A crystal with a given bulk modulus among crystals that contain boron

Which of 12 crystals that contain boron has a bulk modulus of 377 GPa, within 10 GPa? The bulk modulus is calculated with PBE in SIESTA, one candidate at a time.

Each candidate's formation energy, taken from earlier calculations, is listed below.

```
candidate	structure	formation energy (eV/atom)
BP	wurtzite	-0.42
Mg3InB	Pm-3m	0.15
Ga3InB	Pm-3m	0.37
BN	wurtzite	-1.44
Al2GaBAs4	P-42m	-0.23
BN	zinc blende	-1.44
Li3InB	Pm-3m	0.32
InBAsP	Pmm2	0.11
Sc3InB	Pm-3m	-0.43
In2BSb2As	P3m1	0.18
BP	zinc blende	-0.43
B2PN	P3m1	-0.36
```

For crystals that contain boron, earlier results link a higher formation energy mostly to a lower bulk modulus. The next candidate is picked accordingly.

1. First: Ga3InB, giving 58 GPa.
2. Too low, hence BN (wurtzite), with formation energy -1.44 eV/atom, which is lower. It gives 375 GPa.

The result meets 377 GPa within the tolerance, and this crystal is the one looked for.